## Adjusting the biaxial strain in the (001) plane to set the density of Mg2ZnCdO4 (P4/mmm)

In this section, the biaxial strain in the (001) plane was sought at which the density of Mg2ZnCdO4 (P4/mmm) reached 5.943 g/cm³ to within 0.020 g/cm³. The runs were made with LDA in VASP 6.6.1. Calculations could be performed at -3, -1.5, 0, +1.5 and +3 %, and at these settings alone.

The search began at -3 %, where the value came out at 6.035 g/cm³. So far the result had been too high. It is known that stretching a crystal usually lowers its density. The search therefore moved to 0 %, and this gave 5.840 g/cm³.

A straight line through the last two runs reached the target at about -1.6 %. The nearest available setting was -1.5 %, which gave 5.938 g/cm³. Since the value was within the tolerance, the search concluded, having required three runs in all.